Question: at which shear strain between [110] and [001] does the Fermi velocity of ZrC (rock salt) reach 5.402 ×10⁵ m/s, within 0.006 ×10⁵ m/s? Answered by calculations with PBEsol in the unnamed plane-wave code. Only the following settings are open for runs: 0, +1.12, +2.25 and +3.38 %.

Initial setting 0 %. Result: 5.603 ×10⁵ m/s. The starting setting was the end of the available range, and its value was too high. The search can move in one direction only. Next: +1.12 %, giving 5.490 ×10⁵ m/s.

A linear estimate gives about +2.0 %. Run at +2.25 %, nearest possible: 5.416 ×10⁵ m/s. The step was in the right direction but fell short. At +3.38 % the result is 5.386 ×10⁵ m/s. +2.25 % and +3.38 % are adjacent settings. The target 5.402 ×10⁵ m/s lies between their results, but neither is within tolerance. Closest: +2.25 %, with 5.416 ×10⁵ m/s. Linear interpolation between the two reaches the target at about +2.8 %.